### Tuning the volume per atom of BN (wurtzite) by share of N replaced by P

Goal: a volume per atom of 7.08 Å³ for BN (wurtzite), within 0.30 Å³, by choice of share of N replaced by P. The runs are done with PET-OMAD-S in UPET. The choice of settings is limited to 0, 25, 50, 75 and 100 %.

At 0 %, the first calculation yields 5.87 Å³. The first result, taken at an end of the range, was too low. This leaves only one direction open. Running with 25 % gives 7.27 Å³. The value is close enough to the target, so the search ends after two runs.